Progress on screening crystals that contain manganese by shear modulus

The aim here is to find, among 9 crystals that contain manganese, one with a shear modulus of 50 GPa to within 3 GPa. Each candidate gets its own MACE-MPA-0 calculation in MACE, one after the other.

From previous calculations we know the volume per atom for every candidate. Here they are:

| candidate | structure | volume per atom (Å³) |
|---|---|---|
| Mn2Ni3Au3 | P-4m2 | 14.447 |
| MnCoP | P-62m | 11.210 |
| Mn4TeSe3 | Pmm2 | 20.966 |
| Mn2GaAgTe4 | I-42m | 32.162 |
| MnFeNi3Pd3 | Amm2 | 13.278 |
| Na2Li4MnCl8 | I4/mmm | 20.698 |
| VMn3Al2B4 | Cm | 9.342 |
| MnZn2Al2Ni3 | P4mm | 12.418 |
| MnCoTeSe | P3m1 | 18.654 |

We lean on earlier results for crystals that contain manganese, in which a larger volume per atom mostly goes together with a lower shear modulus. Starting with MnCoTeSe, we get a shear modulus of 28 GPa. The result is below the target, so the next pick has a smaller volume per atom. That is Mn2Ni3Au3, with 14.447 Å³, and it gives 52 GPa. This crystal meets the target of 50 GPa, which completes the search.